Goal: find which of 9 films that contain tellurium comes to an ionisation energy of 3.5 eV, within 0.1 eV. I ran PBEsol in GPAW, one candidate after another.

I collected the mean nearest-neighbour distance of the candidates from earlier calculations in this table:

| candidate | crystal structure | film | mean nearest-neighbour distance (Å) |
|---|---|---|---|
| SnTe2(001) | Pa-3 | 7.5 Å | 2.799 |
| CdSiTeC(11-20) | P3m1 | 5.8 Å | 2.070 |
| ZnHgTeSe(11-20) | P3m1 | 4.3 Å | 2.468 |
| KNaTe(001) | Pnma | 9.2 Å | 3.135 |
| Ge5Te3S2(010) | Cm | 4.0 Å | 2.531 |
| Sn2TeSe(11-20) | R-3m | 8.7 Å | 2.819 |
| AlCuTe2(110) | I-42d | 6.4 Å | 2.547 |
| ZnTe(10-10) | P6_3mc | 12.4 Å | 2.552 |
| Cd2TeS(11-20) | R3m | 8.7 Å | 2.550 |

Among films that contain tellurium, a larger mean nearest-neighbour distance has mostly gone with a lower ionisation energy in earlier results, so I let that guide which candidate to try.

I began with ZnHgTeSe(11-20) and got 5.6 eV.

That is too high, so next is a crystal with a larger mean nearest-neighbour distance: KNaTe(001), with 3.135 Å. It gives 3.5 eV.

This crystal is the match, and the search is finished after two runs.